The share of Hg replaced by Cd at which HgS (zinc blende) reaches a target density

For HgS (zinc blende), we search for the share of Hg replaced by Cd that gives a density of 5.233 g/cm³ within 0.100 g/cm³. The calculations use PET-OMAD-S in UPET 0.3.1. The available settings are 0, 25, 50, 75 and 100 %, and no others.

Our first run uses 25 % and returns 6.948 g/cm³.
The result exceeds the target, but one run alone does not indicate the direction. A second run at 75 % gives 5.559 g/cm³.
The direction is right, but the step is too short. At 100 %, further along, the result is 4.848 g/cm³.
Neither 75 % nor 100 % gives a result within the tolerance, although the target of 5.233 g/cm³ lies between them and no setting exists in between. The nearest result belongs to 75 %, with 5.559 g/cm³, and a straight line through both results meets the target at approximately 86 %.